Let's find which biaxial strain in the (0001) plane brings the mean nearest-neighbour distance of SiC (R3m) to 1.8335 Å, within 0.0010 Å. The calculations use Tersoff in LAMMPS. Runs exist for -2, -1, 0, +1 and +2 %. Those are the only settings we can pick from.

We start at 0 % and get 1.8530 Å.
The value so far is too high. We know that stretching a crystal usually moves its atoms apart, so the next setting should lie on the side that corrects this. That points to −2 %, which gives 1.8332 Å.
That meets the target: at −2 % we get 1.8332 Å, after two runs in total.
Interpolating between the runs, we'd hit exactly 1.8335 Å at about −1.97 %.